**Following the mean nearest-neighbour distance of PdTe2 (single layer) as the biaxial strain in its plane changes, up to the target value**

For PdTe2 (single layer), where does the mean nearest-neighbour distance hit 2.568 Å, to within 0.002 Å, as we vary the biaxial strain in its plane? We find out with PBEsol in VASP. Now, runs can be done at -2, -1, 0, +1 and +2 %, but not at any other setting.

First we try 0 %. That gives 2.583 Å.

What we have so far is too high. Physics helps here: stretching a crystal usually moves its atoms apart. Following that, the next setting is −2 %, and it gives 2.569 Å.

So we have hit the target of 2.568 Å within the tolerance, and it took two runs in total.